Finding the strain along [110] under uniaxial stress that gives CdSe (zinc blende) a chosen uniaxial stress

For CdSe (zinc blende), we search for the strain along [110] under uniaxial stress that brings the uniaxial stress to 0.6 GPa within 0.1 GPa. Each run is a SevenNet-l3i5 calculation in SevenNet 0.13.0. The choice is limited to -3, -1.5, +1.5 and +3 %. Runs at other settings are not possible.

The first run, at -1.5 %, gives -0.6 GPa.

The result so far is too low, and more stretching needs more tensile stress. On that basis the search continues with +1.5 %, which returns 0.6 GPa. Since this is within the tolerance, we stop here.